Which biaxial strain in the (0001) plane sets the mean nearest-neighbour distance of Si3Ge (R3m) to a given value

Target: mean nearest-neighbour distance of Si3Ge (R3m) equal to 2.376 Å within 0.002 Å, varying biaxial strain in the (0001) plane. Method Tersoff, code LAMMPS. The setting can only take the values -2.4, -1.2, 0, +1.2 and +2.4 %.

At 0 % the result is 2.364 Å.

The last value is too low, and stretching a crystal usually moves its atoms apart. The next setting is therefore +2.4 %, with a result of 2.382 Å.

A straight-line estimate through the last two runs gives about +1.6 %. Running the nearest setting, +1.2 %, yields 2.375 Å.

Within tolerance. The answer is +1.2 %, with 2.375 Å (three runs in total).